The search covers 8 crystals of space group P-4m2. Sought: a volume per atom of 19.96 Å³ within 0.40 Å³, calculated with PBE in VASP, one candidate per run.

Listed below, the mean atomic mass of every candidate, known beforehand.

```
candidate	mean atomic mass (u)
B2As3	49
Ga5InAs6	76
Al2GaN3	28
MgZnTe2	86
ZnSb2C	80
Be2Se	32
Ge2Sb3Se	98
MgCd2SeS2	65
```

Earlier results for crystals of space group P-4m2 show that a higher mean atomic mass mostly goes with a larger volume per atom. This guides the choice of the next candidate.

For Al2GaN3, calculated first, the result is 11.28 Å³. Being below the target, this result points to a crystal with a higher mean atomic mass. MgCd2SeS2, whose mean atomic mass is 65 u, gives 25.05 Å³. Linear estimate from the last two results: mean atomic mass about 51 u. Closest remaining candidate B2As3 (49 u) gives 14.20 Å³. Search ended without a match after three runs. From the results so far and the search rule, the wanted crystal should have a mean atomic mass between 49 u and 65 u, but no untried candidate falls in that range. Closest result: MgCd2SeS2, at 25.05 Å³.